The task is to find, among 13 crystals of space group C2/c, one whose formation energy is -0.460 eV/atom to within 0.090 eV/atom. Each candidate is calculated separately with PBE in the unnamed plane-wave code.

For each candidate the mean nearest-neighbour distance is already known from earlier calculations:

```
candidate  mean nearest-neighbour distance (Å)
Cr2F5                                    1.937
Cr2Cl5                                   2.365
AgAuAs2O6                                1.780
Sr2Ca                                    4.089
ScTaO4                                   1.950
Na2LiAgO2                                2.123
Ba2MnO3                                  2.244
Zr2PtSnS8                                2.481
TiSiGe                                   2.589
Cr2Br5                                   2.526
GaAuS3                                   2.386
BaNaCuO2                                 2.073
YAuS3                                    2.461
```

For crystals of space group C2/c, earlier results show that mean nearest-neighbour distance and formation energy mostly rise together: a larger mean nearest-neighbour distance usually means a higher formation energy. The choice follows from this. We begin with Cr2Br5. Its formation energy comes out as -0.675 eV/atom. The value falls short of the target, which points to a crystal with a larger mean nearest-neighbour distance. TiSiGe has 2.589 Å, and its calculation gives -0.467 eV/atom. This crystal meets the target of -0.460 eV/atom within the tolerance, so it is the one we wanted.